For GaSBr (Pmmn), we search for the strain along [010] under uniaxial stress that gives a maximum zone-centre phonon frequency without LO shift of 365 cm⁻¹ within 2 cm⁻¹. The runs use PBE+D3(BJ) in VASP 6.6.1. Calculations are available only at -3.6, -2.4, -1.2 and 0 %.

The search begins at 0 %, with a result of 335 cm⁻¹. The search began at an end of the available settings. That result falls short of the target. The next candidate is -2.4 %, on the only side left. It yields 366 cm⁻¹. The tolerance is met, and the search ends here.